### Searching crystals of two elements for a wanted shear modulus

Among 12 crystals of two elements, we look for one that reaches a shear modulus of 31.54 GPa, within 2.00 GPa, calculating each candidate with PBEsol+D3(BJ) in GPAW. We know the volume per atom of each candidate from earlier calculations, and the table shows these values.

```json
[
  {"candidate": "GaSb", "structure": "zinc blende", "volume per atom (Å³)": 27.599},
  {"candidate": "ZnTe", "structure": "zinc blende", "volume per atom (Å³)": 26.808},
  {"candidate": "SrHg", "structure": "CsCl type", "volume per atom (Å³)": 28.624},
  {"candidate": "ZnO", "structure": "rock salt", "volume per atom (Å³)": 9.506},
  {"candidate": "Li2S", "structure": "Pnma", "volume per atom (Å³)": 13.422},
  {"candidate": "GaBi", "structure": "zinc blende", "volume per atom (Å³)": 30.524},
  {"candidate": "Al2Au", "structure": "antifluorite", "volume per atom (Å³)": 17.594},
  {"candidate": "LiH", "structure": "rock salt", "volume per atom (Å³)": 7.482},
  {"candidate": "ZnO", "structure": "zinc blende", "volume per atom (Å³)": 11.577},
  {"candidate": "MgO", "structure": "rock salt", "volume per atom (Å³)": 9.129},
  {"candidate": "CaHg", "structure": "CsCl type", "volume per atom (Å³)": 24.493},
  {"candidate": "Li2S", "structure": "P6_3/mmc", "volume per atom (Å³)": 14.750}
]
```

Earlier results for crystals of two elements guide the search. In these crystals, the shear modulus is mostly lower when the volume per atom is larger. For CaHg, the first candidate, the calculated shear modulus is 27.34 GPa. This is too low, so the next candidate has a smaller volume per atom: Li2S (P6_3/mmc), with 14.750 Å³. It gives 27.49 GPa. Since the value is too low, we choose Li2S (Pnma), with a smaller volume per atom of 13.422 Å³. The calculation gives 30.86 GPa. So the search ends here, with the crystal it looks for.